**Finding the biaxial strain in the (0001) plane that gives Al3Cu3Ir2 (P3m1) a desired density**

The question addressed here is at which biaxial strain in the (0001) plane the density of Al3Cu3Ir2 (P3m1) reaches 9.491 g/cm³, within 0.010 g/cm³, and it is answered by PET-OMAD-S calculations in UPET. Calculations are available only at 0, +0.5, +1 and +1.5 %, so the answer can be given only in terms of these settings.

Starting at 0 %, the first run returns 9.631 g/cm³. It is established that stretching a crystal usually lowers its density. As the value found up to this point is too high, the search continued at +0.5 %, where the calculation gave 9.586 g/cm³. From a straight line through the last two results, the target should be reached at about +1.56 %, and the run at the nearest available setting, +1.5 %, yields 9.452 g/cm³. A linear estimate based on the last two runs puts the target near +1.21 %. Since the closest setting available is +1 %, the run is made there, with a result of 9.518 g/cm³. The search ends without a setting that meets the tolerance. The target of 9.491 g/cm³ lies between the results at the neighbouring settings +1 % and +1.5 %, yet neither comes close enough, the nearer being +1 % with 9.518 g/cm³. A straight line between the two results would reach the target at about +1.20 %.